The aim is to determine the strain along [110] under uniaxial stress for which ZrO2 (P4_2/nmc) attains a band gap of 3.916 eV, within a tolerance of 0.009 eV. The calculations are carried out in VASP with PBE. Relaxation of the crystal structures had been carried out beforehand with PBEsol. Calculations are available only at the following settings: -0.75, 0, +0.75 and +1.5 %.

A first calculation at 0 % returns 4.055 eV. The value is too high, and one run alone does not indicate how the setting should change. A second calculation at +1.5 % yields 3.918 eV. The result is within the tolerance, so no further run is needed. In total, two runs were made.